**On the pressure at which AlInCdO4 (R3m) attains a set band gap**

Target: a band gap of 1.18 eV for AlInCdO4 (R3m), within 0.01 eV, reached by adjusting the pressure. Each run is a PBE calculation in VASP. Runs are restricted to the settings 0, 5, 10 and 15 GPa.

At 0 GPa, the first result is 0.93 eV.

The result from the first run, made at one end of the settings, is too low. The search is thus confined to one side, and 5 GPa follows. The value obtained is 1.03 eV.

The step went the right way and fell short, so 10 GPa is tried next. It gives 1.11 eV.

A linear estimate from the last two runs puts the target near 14.4 GPa. The closest setting available is 15 GPa, which gives 1.18 eV.

This is within the tolerance of the target, and the search ends.